Calculations with r2SCAN in the unnamed code are used to track down the pressure at which the maximum zone-centre phonon frequency without LO shift of CdCu2SiSe2S2 (Fmm2) comes to 470.8 cm⁻¹, allowing a margin of 0.7 cm⁻¹. Because runs can only be performed at 0, 0.5, 1 and 2 GPa, the question comes down to choosing among these settings.

At 0 GPa, the opening run comes out at 463.2 cm⁻¹. The search began at the edge of the range, where the result turned out too low. That narrowed the options to settings on one side only, and the following run, with 1 GPa, gives 470.7 cm⁻¹. This settles the question: at 1 GPa the value comes to 470.7 cm⁻¹, within range of 470.8 cm⁻¹, and it took two runs to get there.